A crystal with a volume per atom of 13.6 Å³, within 0.2 Å³, was searched for among 14 crystals that contain oxygen. To this end, the volume per atom was computed with VASP, using PBE+U, for one candidate at a time. The candidates are listed below together with their known mean atomic mass.

```
candidate            mean atomic mass (u)
MnCd2O4 (I4_1/acd)                   49.1
LaMn4Co3O12 (Im-3)                   36.4
Mn3Sn2O9 (Cc)                        39.0
LiMgVO4 (Cmcm)                       20.9
Cd2FePO6 (Cmc2_1)                    40.8
InNi2SbO6 (R3)                       45.0
Cs3Mn2NiO6 (P1)                      55.3
Li3Ni2SbO6 (C2/m)                    29.7
LaNdCo2O6 (Pmc2_1)                   49.7
Cd3FeGe2O8 (Pmc2_1)                  47.6
Li4NbFe3O8 (C2/m)                    26.0
Ba2SrV2O8 (R3m)                      45.6
V3MnCu2O8 (P31c)                     33.1
BaNaV2O6 (P4/mmm)                    35.8
```

Earlier results for crystals that contain oxygen show that those with a higher mean atomic mass mostly have a larger volume per atom. This trend was used to guide the choice of candidates.

The first candidate was V3MnCu2O8, for which a volume per atom of 11.1 Å³ was obtained. Since the value fell short of the target, InNi2SbO6, with a higher mean atomic mass of 45.0 u, was calculated next, yielding 11.5 Å³. As the value was too low, Cs3Mn2NiO6 was taken next because of its higher mean atomic mass of 55.3 u. A value of 19.6 Å³ was obtained. Fitting a straight line to the last two results pointed to a mean atomic mass of about 47.7 u. Next was Cd3FeGe2O8, with 47.6 u, the nearest available. Result: 13.7 Å³. With this value, the crystal sought was found, and no further candidates were examined.